### Ni5S8 (C2/m): finding the right biaxial strain in the (001) plane for a target in-plane stress

Here's the question. At what biaxial strain in the (001) plane does the in-plane stress of Ni5S8 (C2/m) reach 2.15 GPa, within 0.20 GPa? We answer it with PBE calculations in VASP. We can't pick any setting we like. We can run at -2, -1, +1 and +2 %, and only there.

Start with −1 %. It comes out at −1.28 GPa. So far the value is too low. We know that more stretching needs more tensile stress. So the next setting is +2 %. It gives 2.28 GPa. That is within the tolerance. We stop here. Interpolating between runs, exactly 2.15 GPa would come at roughly +1.89 %.